The task is to find the thickness of a film with (001) faces at which the mean nearest-neighbour distance of WMo (Imma) reaches 2.6946 Å, within 0.0050 Å. Each run is a PET-OMat-S calculation in UPET 0.3.1. The set of permitted settings is limited to 4.4, 8.9, 13.3 and 17.8 Å.

The first run, at 17.8 Å, gives 2.7054 Å.

With the first run at an end of the range and its value too high, only one direction is left to explore. The workflow continues with 13.3 Å: 2.6918 Å. The target of 2.6946 Å is met within the tolerance after two runs.